### Finding the pressure that gives BaClF (P4/nmm) the Poisson's ratio we want

So, for BaClF (P4/nmm): which pressure brings its Poisson's ratio to 0.350, to within 0.002? We'll work it out with PBEsol, using Quantum ESPRESSO 7.5. We can only run it at 0, 1.5, 3 and 6 GPa, so those are the settings to pick from.

First try: 0 GPa, which gives 0.314.
Here the first run already used the outermost setting and landed too low. With only one side left to try, we take 1.5 GPa, and the result is 0.325.
If you draw a straight line through the last two points, it reaches the target near 4.9 GPa. So we go to 6 GPa, the closest available, and get 0.350.
So we're within the tolerance, and that ends the search.